## Search over biaxial strain in the (100) plane for a target volume per atom in SiGe2C (P-4m2)

Calculations with PBEsol in GPAW serve to locate the biaxial strain in the (100) plane at which SiGe2C (P-4m2) reaches a volume per atom of 16.209 Å³, within 0.040 Å³. Only the settings -2, -1, 0, +1 and +2 % were available for the runs.

With the setting at 0 %, the first result is 16.405 Å³.

It is known that stretching a crystal usually gives it more volume. With the current value too high, this points to -1 %, and the result there is 16.197 Å³.

With this value inside the tolerance, the search stops after two runs.

Between the runs, an interpolation places the setting for exactly 16.209 Å³ near -0.94 %.